The task is to pick, from 8 crystals of the CsCl type, the one whose density is 15.00 g/cm³ within 0.30 g/cm³. We work through the candidates one by one, using PBE in VASP 6.6.1. We already have the mean atomic mass for all the candidates, as listed here.

\begin{tabular}{lr}
\hline
candidate & mean atomic mass (u) \\
\hline
CaTl & 122.23 \\
InP & 72.90 \\
CdAg & 110.14 \\
LiY & 47.92 \\
BF & 14.90 \\
TaPb & 194.07 \\
MgTl & 114.34 \\
SrTl & 146.00 \\
\hline
\end{tabular}

When we look at earlier results for crystals of the CsCl type, a higher mean atomic mass tends to go with a higher density. That gives us a sensible way to choose.

Starting with CdAg, we get a density of 9.38 g/cm³.

Too low. The next candidate should have a higher mean atomic mass, so we take TaPb, at 194.07 u, and get 15.17 g/cm³.

We are now close enough to the target of 15.00 g/cm³, and this crystal is the one we wanted.